ZnSiN2 (Pna2_1): setting the lattice parameter a by pressure

This entry tracks a search over pressure for ZnSiN2 (Pna2_1). The target is a lattice parameter a of 5.19 Å within 0.01 Å, and each run uses PBEsol in Quantum ESPRESSO 7.5. We can run at 0, 5, 10, 15 and 20 GPa, with nothing in between.

Run 1, at 0 GPa, comes out at 5.24 Å. With the value too high and the fact that pressure usually shortens the lattice parameters, 5 GPa is the next setting to run. It yields 5.20 Å. This meets the tolerance. Search finished.